## The electron affinity of films that contain arsenic and a search for a set value

Among 8 films that contain arsenic, we search for an electron affinity of 4.5 eV, with a tolerance of 0.1 eV. The electron affinity is calculated for one candidate after another, with PBEsol+D3(BJ) in VASP. The relaxation of the structures was done beforehand, with r2SCAN. Below is the band gap of each candidate. These numbers are from earlier calculations.

```
candidate        crystal structure   film  band gap (eV)
Al2GaAs3(11-20)               P3m1  6.0 Å          0.318
Ga2InSbAs2(100)               Imm2  4.2 Å          1.245
BeSnAs2(110)                 I-42d  7.9 Å          0.470
Al4GaAs5(010)                   Cm  8.0 Å          1.098
AlGa2Sb2As(100)               Imm2  4.3 Å          0.813
CaBe2As2(11-20)              P-3m1  7.7 Å          1.335
AlGa4As5(010)                   Cm  8.1 Å          0.997
CdSnAs2(110)                 I-42d  6.5 Å          0.359
```

I used a trend from earlier results for films that contain arsenic. In these, a larger band gap mostly comes with a smaller electron affinity.

We start with Al2GaAs3(11-20). The result is 5.0 eV. The result is above the target. The next candidate should have a larger band gap. We choose BeSnAs2(110), at 0.470 eV. It gives 4.5 eV. This is within the tolerance. So this crystal is the one, found after two runs.